Ca4GeN4 (P2_1/c): finding the biaxial strain in the (010) plane that gives the wanted strain normal to the plane

This entry records a search over biaxial strain in the (010) plane for Ca4GeN4 (P2_1/c). The target is a strain normal to the plane of 1.52 %, within 0.20 %, and each run is an r2SCAN calculation in the unnamed code. The available runs cover -3, -1.5, +1.5 and +3 % and nothing in between.

The run at +3 % comes out at -1.43 %. With the value too low, I used what is known from physics: a crystal that is stretched in a plane usually gets thinner across it. That pointed me to +1.5 %, and the run gave -0.74 %. By a linear estimate from the last two runs, the target lies near -3.4 %. I run the closest available setting, -3 %, and get 1.62 %. This lies close enough to the target of 1.52 %, and I stopped after three runs.